# Reaching a set volume per atom in TiTaGe2 (Pmm2) by varying the biaxial strain in the (001) plane

Which biaxial strain in the (001) plane puts the volume per atom of TiTaGe2 (Pmm2) at 16.415 Å³, within 0.030 Å³? Calculations with PBEsol in VASP 6.6.1 settle it. Runs are only available at 0, +1.2, +2.4 and +3.6 %.

The first run, at +1.2 %, gives 16.218 Å³.
Stretching a crystal usually gives it more volume. With the current value too low, that points to +2.4 %, and the run there gives 16.412 Å³.
That is close enough, so the search stops after two runs.